This section determines the pressure for which ZrTiPd2Sn2 (P-4m2) has a lattice parameter c of 6.260 Å, with a tolerance of 0.006 Å. The calculations were done with VASP 6.6.1 at the PBE level. Runs are limited to 0, 2, 4 and 6 GPa.

Run 1 at 4 GPa gives 6.242 Å. Given that the present value is too low and that pressure usually shortens the lattice parameters, the appropriate next setting is 2 GPa. It gives 6.274 Å. The search ends without a match. Between the adjacent settings 2 GPa and 4 GPa the result crosses the target of 6.260 Å, yet both results lie outside the tolerance. Best result: 6.274 Å, at 2 GPa. Estimated setting for 6.260 Å by linear interpolation: about 2.9 GPa.